# Finding the strain along [1-100] under uniaxial stress that gives MoP (WC type) the wanted density

The goal is a density of 7.57 g/cm³ for MoP (WC type), with a tolerance of 0.01 g/cm³, and the setting we vary is the strain along [1-100] under uniaxial stress. Each run is an LDA calculation in CP2K 2026.2. Runs exist for -1.5, -0.75, 0, +0.75 and +1.5 %. Those are the only settings we can pick from.

At −1.5 %, the first calculation comes out at 7.60 g/cm³. The value so far is too high. We know that stretching a crystal usually lowers its density, so the next setting should lie on the side that corrects this. That points to 0 %, which gives 7.55 g/cm³.

A linear estimate from the last two points puts the target near −0.60 %. So we go to −0.75 %, the closest available setting, and get 7.57 g/cm³. So the result falls within the tolerance, and the search is finished after three runs.